## Setting the mean nearest-neighbour distance of CoPt2Si6 (I4/mmm) by varying the shear strain between [100] and [001]

The aim here is to find the shear strain between [100] and [001] at which the mean nearest-neighbour distance of CoPt2Si6 (I4/mmm) comes to 2.3758 Å, within 0.0010 Å. Each step is a PBEsol calculation run in GPAW. Since calculations could be done at 0, +2.25, +4.5 and +6.75 % only, the question must be answered among these values.

The search opens with a run at 0 %, which gives 2.3996 Å. Starting from the end of the range gave a value that was too high. That leaves settings on one side only. With +2.25 % the result is 2.3921 Å. From a straight line through the two latest points, the target should lie at roughly +7.1 %. A run at +6.75 %, the nearest setting to this, yields 2.3764 Å. The result is therefore acceptable and no further runs are needed.

The complete sequence of runs is set out in the following table.

| strain (%) | mean nearest-neighbour distance (Å) |
|---|---|
| 0 | 2.3996 |
| 2.25 | 2.3921 |
| 6.75 | 2.3764 |